Calculations at the LDA level in VASP are used here to find at which share of Co replaced by Ir the density of states near the Fermi level of MnCoSi (Pnma) equals 0.93 states/eV per atom, within 0.02 states/eV per atom. For now, the runs are limited to the settings 0, 25, 50, 75 and 100 %.

Starting at 50 %, the calculation gives 0.87 states/eV per atom.

Since the value is too low and a single run gives no direction, 0 % is tried next, with a result of 1.02 states/eV per atom.

The linear estimate through the last two points is about 30 %. At 25 %, the nearest setting available, the result is 0.93 states/eV per atom.

Here the result falls within the tolerance around the target 0.93 states/eV per atom, and the search ends.